The search looks among 12 crystals that contain tungsten for one with a formation energy of -0.124 eV/atom ± 0.030 eV/atom. Candidates are calculated one by one with MACE-MPA-0 in MACE.

Values of volume per atom from earlier calculations are available for all candidates and are shown in the following table.

```json
[
  {"candidate": "TiW2Si2C5 (R3m)", "volume per atom (Å³)": 11.938},
  {"candidate": "Co3Ru2W (P3m1)", "volume per atom (Å³)": 12.950},
  {"candidate": "TiNbW3N5 (P3m1)", "volume per atom (Å³)": 10.011},
  {"candidate": "PtIrW2 (Pmm2)", "volume per atom (Å³)": 15.215},
  {"candidate": "TiWN2 (P-6m2)", "volume per atom (Å³)": 9.781},
  {"candidate": "NbW2 (CdI2 type)", "volume per atom (Å³)": 17.133},
  {"candidate": "TiCo4W (F-43m)", "volume per atom (Å³)": 12.216},
  {"candidate": "W2Mo5 (C2/m)", "volume per atom (Å³)": 15.780},
  {"candidate": "W2SiGe (Pmm2)", "volume per atom (Å³)": 15.481},
  {"candidate": "HfWSiC (R3m)", "volume per atom (Å³)": 14.046},
  {"candidate": "WMo3C4 (Imm2)", "volume per atom (Å³)": 10.280},
  {"candidate": "TaVW2 (P4/mmm)", "volume per atom (Å³)": 15.992}
]
```

Within crystals that contain tungsten, earlier results link a larger volume per atom to a higher formation energy in most cases. Candidates are chosen with this in mind. For Co3Ru2W, the first candidate, the formation energy comes out at 0.175 eV/atom. Above target, so the search moves to WMo3C4, with a smaller volume per atom (10.280 Å³), and obtains -0.094 eV/atom. This crystal fits the requirement within the tolerance, which completes the search after two runs.